I search 15 crystals of three elements for a formation energy of −0.91 eV/atom, within 0.10 eV/atom. Each candidate gets its own MACE-MPA-0 calculation in MACE.

The table below lists the mean nearest-neighbour distance of each candidate from earlier calculations.

| candidate | mean nearest-neighbour distance (Å) |
|---|---|
| NbMoN2 (P-3m1) | 2.20 |
| GdAl3Au (I4mm) | 2.64 |
| CdPbTe2 (P3m1) | 2.96 |
| YZr2Ti (P3m1) | 3.08 |
| Y3Sb2P (Immm) | 2.95 |
| Ti4TaC5 (I4/mmm) | 2.16 |
| Si2N2O (Imm2) | 1.67 |
| FeCoNi2 (P4/mmm) | 2.49 |
| Y2ScSb3 (Immm) | 3.02 |
| SrMgO2 (Pnma) | 2.15 |
| Ta4AsBr (P4mm) | 2.81 |
| Sc2TeO6 (R-3) | 1.96 |
| ZnSn3S4 (P3m1) | 2.54 |
| Ta8C3N5 (Pmmm) | 2.18 |
| Mg2Pb3As3 (P4mm) | 2.99 |

Among crystals of three elements, a larger mean nearest-neighbour distance mostly goes with a higher formation energy, according to earlier results. That guides which candidate I try.

I start with CdPbTe2, which gives −0.35 eV/atom. That is too high, so I take a crystal with a smaller mean nearest-neighbour distance next: GdAl3Au, whose mean nearest-neighbour distance is 2.64 Å. It gives −0.60 eV/atom. A straight line through the last two results puts the target at a mean nearest-neighbour distance of about 2.24 Å. Of the crystals left, NbMoN2 comes nearest (2.20 Å), and it gives −0.66 eV/atom. Too high, so I move to a smaller mean nearest-neighbour distance. SrMgO2 has 2.15 Å and comes out at −2.75 eV/atom. Too low, so I move to a larger mean nearest-neighbour distance. Ta8C3N5 has 2.18 Å and comes out at −0.84 eV/atom. That is within the tolerance, so this is the crystal the search was for.